A search was undertaken among 13 crystals that contain silicon for a formation energy of -0.855 eV/atom, within 0.070 eV/atom. Candidates are treated individually, with MACE-MPA-0 in MACE 0.3.16.

The mean nearest-neighbour distance of each candidate is known from earlier calculations and is listed below.

| candidate | structure | mean nearest-neighbour distance (Å) |
|---|---|---|
| Pd3PtRu2Si3 | Amm2 | 2.4333 |
| SiSn3O8 | P2 | 1.9132 |
| PdPtRu2Si2 | P-6m2 | 2.5081 |
| Ta2VWSi6Ge2 | I4mm | 2.6184 |
| Ti3W2Si3 | P6_3/mcm | 2.5366 |
| Ta3Al2SiC5 | P1 | 2.0276 |
| W2Si3Ge | Cm | 2.6124 |
| LaTaSiGeO8 | I-4m2 | 1.8068 |
| NiRuSiGe | Pmn2_1 | 2.3870 |
| Ti6AlSiC4 | P-6m2 | 2.2185 |
| Nb3Pt4WSi4 | Pm | 2.4734 |
| NiPdPt2Si4 | Pm | 2.3859 |
| Co2NiPdSi3Ge | Pm | 2.3044 |

For crystals that contain silicon, a larger mean nearest-neighbour distance has mostly been accompanied by a higher formation energy in earlier results. This relation is used to direct the search.

The search started from Pd3PtRu2Si3, for which the calculated formation energy is -0.551 eV/atom. As the value is too high, the search moved to a smaller mean nearest-neighbour distance, taking Co2NiPdSi3Ge (2.3044 Å). The outcome was -0.454 eV/atom. For Co2NiPdSi3Ge, the rule of thumb did not hold: the result moved away from the target. Evidently more than the mean nearest-neighbour distance is involved, and the search proceeds. Because the result is too high, a candidate with a smaller mean nearest-neighbour distance followed, namely Ti6AlSiC4 with 2.2185 Å. The calculated value is -0.845 eV/atom. This crystal is therefore the one sought, and the search is concluded after three runs.